Which of the crystals of space group R-3m has the mean nearest-neighbour distance we are after?

In this exercise, we search 12 crystals of space group R-3m for one with a mean nearest-neighbour distance of 2.007 Å, to within 0.040 Å. Each candidate is calculated separately with CHGNet 0.3.0 in the chgnet package.

The following table gives the known mean atomic mass for each candidate.

```
candidate,mean atomic mass (u)
Li2Ni3SbO8,31
NaScO2,25
InCu3O2,56
Li4MnCo3O8,24
Ni2PF,42
Ba2BrN,92
Sr2BrN,67
Hf2Ti3N5,57
K4ZnP2,41
Zr4WC5,61
Sc3BN4,25
Ca2BrN,44
```

Earlier results for crystals of space group R-3m show that those with a higher mean atomic mass mostly have a larger mean nearest-neighbour distance. We use this to guide the choice.

Our first run is for K4ZnP2, which gives 2.865 Å. We need a lower result, which points to a lower mean atomic mass. NaScO2, with 25 u, gives 2.223 Å. The value is too high, so we choose Li4MnCo3O8, which has a lower mean atomic mass of 24 u. The calculation gives 1.991 Å. That meets the target of 2.007 Å within the tolerance, so this is the crystal we wanted.